For WGe2 (I4/mmm), which thickness of a film with (110) faces gives a work function of 4.442 eV, within 0.008 eV? We answer this with calculations in VASP, using PBEsol. Calculations can be run only at the following settings: 4.7, 7, 9.4 and 11.7 Å.

The search starts at 9.4 Å. The result there is 4.469 eV.

Too high, then. Since one run alone does not indicate the direction, we make a second at 4.7 Å and obtain 4.612 eV.

The last step led away from the target, so we change direction and run at 11.7 Å. The result is 4.447 eV.

Since this is close enough to 4.442 eV, the search ends at this point.

The table below lists every run described above, in the order in which it was carried out.

| thickness (Å) | work function (eV) |
|---|---|
| 9.4 | 4.469 |
| 4.7 | 4.612 |
| 11.7 | 4.447 |